This report covers a search among 11 films with (010) faces that contain oxygen for an ionisation energy of 5.64 eV within 0.10 eV. Each candidate is calculated separately with PBEsol in GPAW. Relaxation of the structures had been done separately with r2SCAN.

Table of band gaps for all candidates, taken from earlier calculations:

| candidate | crystal structure | film | band gap (eV) |
|---|---|---|---|
| SiGeO4(010) | Pc | 7.1 Å | 3.346 |
| Si2N2O(010) | Cmc2_1 | 5.5 Å | 2.915 |
| ZnWO4(010) | P2/c | 11.4 Å | 2.837 |
| PbSO3(010) | P2_1/m | 10.6 Å | 2.914 |
| TiSiO4(010) | Cmmm | 12.6 Å | 0.968 |
| HfTiO4(010) | P2_12_12 | 7.6 Å | 2.500 |
| ZrHfTi2O8(010) | Imm2 | 10.1 Å | 1.824 |
| Na3BiO4(010) | P2/c | 13.4 Å | 0.987 |
| Ta2O5(010) | Cmmm | 19.5 Å | 0.732 |
| TiO2(010) | Pbca | 4.6 Å | 3.226 |
| NaMoO3F(010) | P2_1/m | 7.4 Å | 2.976 |

Among films with (010) faces that contain oxygen, a larger band gap has mostly gone with a higher ionisation energy in earlier results, and the search uses this to choose the next candidate.

Starting with SiGeO4(010), the calculated ionisation energy is 7.61 eV.

Since the result is above target, ZrHfTi2O8(010) is chosen for its smaller band gap of 1.824 eV. It gives 7.13 eV.

The value exceeds the target. Next is Ta2O5(010), which has a smaller band gap (0.732 eV). Result: 5.66 eV.

This is the crystal that was looked for, and the search ends.